The question was which of 12 crystals of space group I4/m had a Debye temperature of 174.70 K, within 20.00 K. I calculated the Debye temperature for one candidate at a time with MACE-MPA-0 in MACE 0.3.16. The volume per atom of each candidate was already known from earlier calculations:

```
candidate,volume per atom (Å³)
Ba4SrO5,21.0
Sr2TiRuS6,20.8
Pd4Mo,15.3
Ti5CN4,9.6
Au4TeSe5,22.1
Na4RhO4,13.7
Hf5CN4,11.8
Zr4HfN5,12.1
Ba2NbSnO6,14.9
Sr2TiMoS6,21.6
Zr5CN4,12.4
Na4PtO4,13.9
```

I relied on a trend seen in earlier results for crystals of space group I4/m: a larger volume per atom mostly came with a lower Debye temperature.

The first candidate was Hf5CN4, and its Debye temperature came out as 505.00 K. The result was above the target, so the next candidate needed a larger volume per atom. I chose Sr2TiRuS6 (20.8 Å³), which gave 328.66 K. That was too high, so I took a crystal with a larger volume per atom next: Au4TeSe5, with a volume per atom of 22.1 Å³. It gave 187.28 K. With this crystal inside the tolerance, the search was complete after three runs.